The search is for a crystal among 8 crystals with the rock-salt structure whose Debye temperature is 254.05 K, within 30.00 K. Candidates are calculated one at a time with AM05 in VASP 6.6.1. Previous calculations provide the volume per atom for all candidates.

| candidate | volume per atom (Å³) |
|---|---|
| MgS | 17.432 |
| SnS | 23.712 |
| TiC | 9.883 |
| AlN | 8.257 |
| HfC | 12.156 |
| PbS | 25.959 |
| TiAs | 16.754 |
| ZrC | 12.698 |

Among crystals with the rock-salt structure, a larger volume per atom has mostly gone together with a lower Debye temperature in earlier results, and the choice of candidates follows this trend.

The calculation for the first candidate, ZrC, yields 710.31 K. To bring the value down, a crystal with a larger volume per atom is needed. MgS, with 17.432 Å³, gives 571.32 K. The result is too high. The next candidate therefore has a larger volume per atom: SnS, at 23.712 Å³, which gives 290.88 K. The last two results, joined by a straight line, point to a volume per atom of about 24.537 Å³. The next candidate is PbS, whose volume per atom of 25.959 Å³ comes closest, and it gives 233.13 K. The result agrees with 254.05 K within the tolerance, which identifies this crystal as the one sought.